The task is to find, among 15 crystals of three elements, a crystal whose density is 4.15 g/cm³, allowing a deviation of 0.20 g/cm³. We calculate the candidates one after another with rVV10 in the unnamed plane-wave code.

To guide the search we use the mean atomic mass, which is known for each candidate and shown in the following table.

| candidate | structure | mean atomic mass (u) |
|---|---|---|
| HgGe2Br6 | P-3m1 | 91.7 |
| AlB2Sb3 | P3m1 | 69.0 |
| ReMoO6 | Amm2 | 47.3 |
| AlB5N6 | P-6m2 | 13.8 |
| Si5GeC4 | P3m1 | 26.1 |
| Bi2TeSe2 | R-3m | 140.7 |
| VMoO5 | P4/n | 32.4 |
| GePbSe2 | Pmc2_1 | 109.4 |
| ZrMoS4 | P2/m | 52.6 |
| H3SeC4 | P2_1/c | 16.3 |
| InCuS | Pma2 | 70.1 |
| TiSnSe4 | Pmc2_1 | 80.4 |
| W3Te5Se | Cm | 140.9 |
| Ag2TeO3 | Pma2 | 65.2 |
| Sn4Se7S | Cm | 88.3 |

To choose among the candidates, we can draw on earlier results for crystals of three elements. In these, crystals with a higher mean atomic mass mostly have a higher density.

We begin with HgGe2Br6. Its density comes out as 5.06 g/cm³. The result lies above the target. We therefore turn to InCuS, which has a lower mean atomic mass of 70.1 u, and obtain 4.75 g/cm³. From a straight line through the last two results we estimate a mean atomic mass of about 28.3 u. The best match among the remaining crystals is Si5GeC4 (26.1 u), for which we find 3.27 g/cm³. A linear estimate from the last two results suggests a mean atomic mass of roughly 52.3 u. Among those left, ZrMoS4 is the nearest, at 52.6 u. Its result is 4.28 g/cm³. This is the crystal we were looking for, and the search ends here after four runs.